### Locating the pressure at which YAlInN3 (I4mm) attains a given change in volume per atom

The aim of this series is to determine at which pressure the change in volume per atom of YAlInN3 (I4mm) reaches −3.7 %, within 0.2 %. Calculations with LDA in CP2K 2026.2 are used to answer this. Calculations can be carried out only at the following settings: 2.5, 5, 7.5 and 10 GPa.

The initial run was made at 2.5 GPa and produced −1.3 %.

The first run used the setting at one end of the range, and its value came out too high. That leaves only the settings on one side, so 7.5 GPa is tried next. It gives −3.6 %. This lies within the tolerance of the target, and the search is concluded after two runs.